The task is to find the biaxial strain in the (001) plane that brings the volume per atom of BaPCl (Cc) to 31.380 Å³. A deviation of up to 0.050 Å³ is accepted. We use r2SCAN in GPAW 26.7.0. The available settings are -3, -2, -1 and 0 %. No others can be used.

First, a run at -3 %. It gives 30.343 Å³. The value so far is too low. It is known that stretching a crystal usually gives it more volume. The next run therefore used -2 % and gave 30.701 Å³. The last two runs suggest, on a straight line, about -0.1 %. So the next run is at 0 %, the nearest setting. It gives 31.388 Å³. This matches the target within the tolerance, so the search ends after three runs.